Films with (100) faces screened for a target ionisation energy

Using GPAW with r2SCAN, the ionisation energy was computed candidate by candidate to find which of 12 films with (100) faces comes to 7.456 eV within 0.090 eV. Each candidate's band gap has been obtained in earlier calculations. The values are summarised in the following table.

```json
[
  {"candidate": "Cd3Se2S(100)", "crystal structure": "Imm2", "film": "8.6 Å", "band gap (eV)": 1.857},
  {"candidate": "Al3Ga2Sb5(100)", "crystal structure": "Imm2", "film": "8.7 Å", "band gap (eV)": 0.988},
  {"candidate": "Cs2PdI6(100)", "crystal structure": "I4/mmm", "film": "4.4 Å", "band gap (eV)": 1.116},
  {"candidate": "TlS(100)", "crystal structure": "I4/mcm", "film": "3.8 Å", "band gap (eV)": 1.385},
  {"candidate": "Al2O3(100)", "crystal structure": "C2/m", "film": "22.9 Å", "band gap (eV)": 5.259},
  {"candidate": "Cu2GeSe3(100)", "crystal structure": "Imm2", "film": "4.0 Å", "band gap (eV)": 0.812},
  {"candidate": "HfTiO4(100)", "crystal structure": "I-4m2", "film": "7.8 Å", "band gap (eV)": 3.424},
  {"candidate": "Mg2SeS(100)", "crystal structure": "Pmmn", "film": "7.5 Å", "band gap (eV)": 2.174},
  {"candidate": "HfO2(100)", "crystal structure": "Pca2_1", "film": "7.8 Å", "band gap (eV)": 4.601},
  {"candidate": "Si3Ge(100)", "crystal structure": "Pmn2_1", "film": "7.8 Å, H-capped", "band gap (eV)": 1.979},
  {"candidate": "GaTlSe2(100)", "crystal structure": "I4/mcm", "film": "4.0 Å", "band gap (eV)": 1.135},
  {"candidate": "SiSn(100)", "crystal structure": "Imm2", "film": "6.3 Å, H-capped", "band gap (eV)": 1.592}
]
```

Earlier results for films with (100) faces show that those with a larger band gap mostly have a higher ionisation energy. This trend guided the choice of candidates.

To begin, Cd3Se2S(100) is taken, giving an ionisation energy of 6.077 eV.

Since the value falls short, a candidate with a larger band gap comes next. That is HfO2(100) (4.601 eV), which gives 7.449 eV.

Thus HfO2(100) is the crystal sought, with 7.449 eV, found in two runs.